Aim: find the biaxial strain in the (0001) plane at which Zr4AlCdC2 (P-6m2) has a mean nearest-neighbour distance of 2.487 Å, within 0.001 Å. Method: PET-OMAD-S, run in UPET. The available settings are -1.5, -0.75, 0, +0.75 and +1.5 %, and no others.

A first run is made at 0 %. It gives 2.480 Å.

So far the result is too low. It is known that stretching a crystal usually moves its atoms apart. The search therefore moves to +0.75 %, which gives 2.486 Å.

That meets the target of 2.487 Å within the tolerance, so no further runs are needed.